### Fermi velocity of MoC (WC type) as a function of pressure

For MoC (WC type), which pressure gives a Fermi velocity of 5.66 ×10⁵ m/s within 0.01 ×10⁵ m/s? Calculations with PBE in Quantum ESPRESSO 7.5 decide. Given: calculations can be carried out at 0, 2.5, 5 and 10 GPa and at no intermediate or further setting.

The first run is at 2.5 GPa and gives 5.62 ×10⁵ m/s. The result falls short of the target. To find the direction, a second run is made at 10 GPa, giving 5.75 ×10⁵ m/s. The last two runs, joined by a straight line, put the target near 4.8 GPa. Run at 5 GPa, the closest available: 5.66 ×10⁵ m/s. This is close enough to the target, and the search ends here after three runs.

The following table gives every run above, in chronological order.

```
pressure (GPa)	mean Fermi velocity (×10⁵ m/s)
2.5	5.62
10	5.75
5	5.66
```